A crystal with a maximum zone-centre phonon frequency without LO shift of 214.5 cm⁻¹, within 8.0 cm⁻¹, is sought among 11 crystals of two elements. One candidate at a time is calculated with optB88-vdW in SIESTA.

The candidates and their known mean atomic masses are listed below.

| candidate | structure | mean atomic mass (u) |
|---|---|---|
| NiPt3 | Cu3Au type | 161.0 |
| Mg2Sn | antifluorite | 55.8 |
| TaSe2 | CdI2 type | 113.0 |
| MnAu2 | I4/mmm | 149.6 |
| SiTe2 | CdI2 type | 94.4 |
| BN | Fmm2 | 12.4 |
| Al3Rh | Cu3Au type | 46.0 |
| SnPb | I-4m2 | 163.0 |
| VSi2 | I4/mmm | 35.7 |
| AlNi | CsCl type | 42.8 |
| CrTe2 | P-3m1 | 102.4 |

The choice of candidates is guided by earlier results for crystals of two elements. In these, the maximum zone-centre phonon frequency without LO shift is mostly lower when the mean atomic mass is higher. The first calculation, for SiTe2, gives 290.6 cm⁻¹. The value lies above the target. The next choice is CrTe2, with a higher mean atomic mass of 102.4 u. It gives 218.4 cm⁻¹. This crystal is the one that was sought. Its value matches the target of 214.5 cm⁻¹ within the tolerance.